**Finding a crystal with a given Young's modulus among crystals that contain zinc**

The target is a Young's modulus of 31.87 GPa, with a tolerance of 6.00 GPa, and the candidates are 9 crystals that contain zinc. Their Young's modulus is calculated one by one with MACE-MPA-0 in MACE 0.3.16. For each candidate, the volume per atom is already known from earlier calculations. These values are listed below.

| candidate | structure | volume per atom (Å³) |
|---|---|---|
| Mg3ZnCd2O6 | P1 | 13.7 |
| Zn3FeNi3Ge | P4mm | 12.7 |
| Zn3As2O8 | C2/c | 15.1 |
| ZnSiN2 | P3m1 | 10.9 |
| CaMn4ZnSe8 | F-43m | 23.7 |
| Ti6ZnAlC2 | P4/mmm | 14.1 |
| Zn2CuO3 | Cm | 12.2 |
| ZnBeS2 | P-4m2 | 17.2 |
| Mg2Zn2Te3Se | R3m | 30.6 |

Earlier results for crystals that contain zinc indicate that a larger volume per atom mostly goes together with a lower Young's modulus. The choice of candidates was based on this. The first calculation is made for Zn3As2O8 and gives 47.86 GPa. Since the result lies above the target, the next candidate should have a larger volume per atom. This is ZnBeS2, with 17.2 Å³, and its calculation gives 111.17 GPa. Against the rule of thumb, ZnBeS2 lies further from the target than the previous candidate. Evidently the volume per atom is not all that counts, and further candidates are considered. With the result too high, CaMn4ZnSe8 is chosen next for its larger volume per atom of 23.7 Å³. It gives 28.00 GPa. The search is complete with CaMn4ZnSe8, which reaches 28.00 GPa and so meets the target of 31.87 GPa after three runs.